Strain along [001] under uniaxial stress as a means of setting the minimum direct gap of SrSnO3 (cubic perovskite)

The aim is to identify the strain along [001] under uniaxial stress for which SrSnO3 (cubic perovskite) exhibits a minimum direct gap of 1.747 eV within 0.010 eV. The calculations employ PBE as implemented in VASP. The available runs are restricted to settings of -2, -1, 0, +1 and +2 %.

We begin at 0 %, which gives 1.773 eV. The result exceeds the target. As the direction of the dependence is not yet known, a further run at -1 % is performed, yielding 1.846 eV. The result departed further from the target, so +1 %, on the other side, is tried next. It returns 1.698 eV. With the target of 1.747 eV falling between the results for 0 % and +1 %, and no further setting available between them, the search ends without a result inside the tolerance. The nearest value, 1.773 eV, is obtained for 0 %. By linear interpolation, the target would correspond to approximately +0.3 %.